### Selecting from crystals that contain thallium by band gap

Which of 8 crystals that contain thallium has a band gap of 1.888 eV, to within 0.090 eV? To answer this, the band gap is calculated for one candidate at a time, with PBE0@PBE in GPAW 26.7.0. All structures had first been relaxed with r2SCAN, and the calculations were then done on them. The mean atomic mass of each candidate is known already. The values are these:

| candidate | structure | mean atomic mass (u) |
|---|---|---|
| Y2Tl2S3O | Pm | 87.3 |
| YTlS2 | R-3m | 89.4 |
| TlSbO3 | R-3 | 74.8 |
| Ba2TlPCl2 | P-6m2 | 96.8 |
| TlBO3 | R-3c | 52.6 |
| CaTlF3 | cubic perovskite | 60.3 |
| Tl3AsSe3 | R3m | 132.1 |
| InTlS2 | R-3m | 95.8 |

For crystals that contain thallium, previous results indicate that the band gap is mostly smaller where the mean atomic mass is higher. The search makes use of this when choosing the next crystal.

First, CaTlF3 is calculated, giving 6.567 eV. Since the value exceeds the target, the next candidate should have a higher mean atomic mass. This is Tl3AsSe3, at 132.1 u, which yields 1.891 eV. The result fits the target, so this is the crystal in question. In all, two runs were made.